Our task concerns Nb4Se3S5 (P3m1). We look for the biaxial strain in the (0001) plane at which its mean nearest-neighbour distance is 2.509 Å, within 0.001 Å. The calculations use PBE+D3(BJ) and run in VASP 6.6.1. Only the following settings can be chosen for a run: 0, +1, +2 and +3 %.

We begin at +2 %. The first run gives 2.524 Å. The current value is too high. Here the physics helps, since stretching a crystal usually moves its atoms apart. The next setting is therefore +1 %. It gives 2.516 Å. Draw a straight line through the last two runs. It reaches the target at about +0.1 %. The nearest available setting is 0 %, which gives 2.508 Å. 0 % is the answer. It gives 2.508 Å, which meets the target of 2.509 Å. This took three runs.

Let us gather all the runs in one place. The table below shows them in the order they were made.

| strain (%) | mean nearest-neighbour distance (Å) |
|---|---|
| 2 | 2.524 |
| 1 | 2.516 |
| 0 | 2.508 |